Targeting a given band gap within crystals of four elements

Calculations with CAM-B3LYP in VASP 6.6.1 were performed for one candidate at a time, to identify which of 9 crystals of four elements has a band gap of 3.891 eV within 0.200 eV. The calculations used crystal structures that had been relaxed with HSE06.

Each candidate is listed below with its mean atomic mass, which was available before the search.

\begin{tabular}{lr}
\hline
candidate & mean atomic mass (u) \\
\hline
MgIn2SnAs4 (P1) & 84.0 \\
Zr2HfTiS8 (C222) & 55.4 \\
Na4P3C4N (Amm2) & 20.6 \\
MgIn2SnAs4 (Aem2) & 84.0 \\
Mg2CdHg2Te5 (I-4m2) & 120.0 \\
MgIn2SnAs4 (I-42m) & 84.0 \\
NaLiTa2O6 (R3) & 48.8 \\
Zr2Hf2SeS7 (Cm) & 70.2 \\
RbK2Nb3O9 (P3m1) & 39.1 \\
\hline
\end{tabular}

For crystals of four elements, earlier results indicate that the band gap tends to be smaller when the mean atomic mass is higher. This was used to select the next candidate.

The first candidate is NaLiTa2O6, with a band gap of 8.080 eV. Since the value exceeds the target, Mg2CdHg2Te5 was taken next because of its higher mean atomic mass of 120.0 u. The result is 3.829 eV. With this result within the tolerance, the search is complete. It required two runs.